Here the goal is a volume per atom of 23.087 Å³ for AlGa2As3 (I-4m2), within 0.040 Å³, and the setting to vary is biaxial strain in the (001) plane. All runs use PET-MAD-S 1.6 in UPET. Keep in mind that calculations could only be done for 0, +1, +2 and +3 %.

The first run, at 0 %, gives 22.861 Å³. Here the physics helps: stretching a crystal usually gives it more volume. With the current value too low, the search moves to +1 %, giving 23.103 Å³. With that, the target is met within tolerance and no further runs are needed. By interpolation between the runs, the setting for exactly 23.087 Å³ is near +0.93 %.